Finding a crystal with a chosen formation energy among crystals that contain magnesium

In this example we had 11 crystals that contain magnesium and wanted to find one with a formation energy of -1.84 eV/atom, within 0.10 eV/atom. We calculated the formation energy with LDA in SIESTA, one candidate at a time. The volume per atom of each candidate was already known from earlier calculations. We listed these values in the table below.

| candidate | structure | volume per atom (Å³) |
|---|---|---|
| MgSn3O4 | P4mm | 16.6 |
| MgCrPCl | R3m | 18.2 |
| MgSnO2 | P2_1/m | 15.5 |
| LiMg7 | P-6m2 | 21.1 |
| NaMgSb | P4/nmm | 26.0 |
| RbMgF3 | cubic perovskite | 12.6 |
| Mg2AlGa3O8 | R-3m | 10.1 |
| Mg4HfSiO8 | F-43m | 10.2 |
| MgSn3O4 | Pmm2 | 16.9 |
| Mg2Cd2TeS3 | Pmmm | 20.4 |
| MgHgSe2 | R3m | 26.4 |

We used a trend seen in earlier results for crystals that contain magnesium: those with a larger volume per atom mostly had a higher formation energy. This guided which candidate we picked. We began with NaMgSb and obtained a formation energy of -0.54 eV/atom. This was too high, so next we chose a crystal with a smaller volume per atom: Mg2Cd2TeS3, whose volume per atom is 20.4 Å³. It gave -0.93 eV/atom. We were above the target. Following the rule of thumb, we tried MgSn3O4 (P4mm), whose volume per atom of 16.6 Å³ is smaller. The result was -1.84 eV/atom. The value lay within the tolerance, so this crystal was the one, and the search was complete after three runs.